Search over biaxial strain in the (001) plane for Ti2SiGe (Pmmm): the volume per atom should come to 14.968 Å³ within 0.020 Å³. Calculations: PBEsol, GPAW. Runs are limited to -1.5, -0.75, 0, +0.75 and +1.5 %.

The first run, at 0 %, gives 14.878 Å³. So far the result is too low. Because stretching a crystal usually gives it more volume, the search moves to +1.5 %. The result there is 15.031 Å³. The last two points put the target near +0.88 % on a straight line. Run at +0.75 %, the nearest available, gives 14.967 Å³. That is near enough to 14.968 Å³, so the search ends after three runs.